We want to find the strain along [1-100] under uniaxial stress at which the volume per atom of Co5Cu (P-62m) comes to 11.063 Å³, to within 0.007 Å³, and use PET-OMat-S calculations in UPET for this purpose. We cannot choose the setting freely, because runs are possible only at 0, +1.2, +2.4 and +3.6 %.

Our first run is at 0 %. It gives 10.958 Å³.

Our current result is too low. We know from physics that stretching a crystal usually gives it more volume. This points to +1.2 % as the next setting, and the calculation gives 11.012 Å³.

Drawing a straight line through the last two results, we expect the target near +2.3 %. We run the closest available setting, +2.4 %, and obtain 11.059 Å³.

This agrees with the target within the tolerance, which concludes the search.